To pin down the biaxial strain in the (0001) plane at which TaReTe2S2 (P3m1) had a volume per atom of 20.33 Å³, within 0.05 Å³, a series of PBE+D3(BJ) runs was made in GPAW. Only a fixed set of settings was available for the simulations: -1.5, -0.75, 0, +0.75 and +1.5 %.

The initial run was made at 0 % and gave 20.79 Å³.

The value so far was too high. Since stretching a crystal usually gives it more volume, the next run used -1.5 %, which gave 20.32 Å³.

This matched 20.33 Å³ closely enough, and the search was complete.